Which value of the share of Sr replaced by Ba gives Sr4CaO5 (I4/m) the wanted band gap

This section finds the share of Sr replaced by Ba that gives Sr4CaO5 (I4/m) a band gap of 2.34 eV, within 0.03 eV. All runs used PBEsol as implemented in the unnamed plane-wave code. Only 0, 25, 50, 75 and 100 % are available as settings for the runs.

At 100 %, the result is 2.04 eV.

An extreme setting was tried first. It gave a value that was too low, which left settings on one side only. The second run, with 50 %, gave 2.33 eV.

This is within the tolerance, and the search ends.